Among 11 crystals that contain indium, we look for one whose elastic constant C33 is 241 GPa, give or take 7 GPa, using MACE-MPA-0 in MACE 0.3.16 to calculate one candidate after another.

The following table lists the volume per atom of the candidates, known from earlier calculations.

| candidate | structure | volume per atom (Å³) |
|---|---|---|
| In2CdS4 | I-4 | 26.97 |
| Sc2GaInS6 | P-6m2 | 22.27 |
| InNi2CuSb | P3m1 | 16.21 |
| In2TeO2 | I4/mmm | 17.98 |
| AlInCoRu | P4mm | 14.43 |
| In3SbAs2 | P3m1 | 31.88 |
| ScInS2 | R3m | 22.88 |
| Y2InPb5 | I4/mmm | 28.52 |
| GaIn6As7 | R3 | 28.85 |
| Sc2InCuO4 | P-6m2 | 13.82 |
| YInN2 | P4/mmm | 14.00 |

Among crystals that contain indium, a larger volume per atom has mostly gone with a lower elastic constant C33 in earlier results, and the search uses this to pick candidates.

We begin with InNi2CuSb. Its elastic constant C33 comes out as 200 GPa. The result lies below the target. We move to a crystal with a smaller volume per atom, YInN2 (14.00 Å³), and get 240 GPa. That is close enough to the target to end the search, after two runs, with this crystal.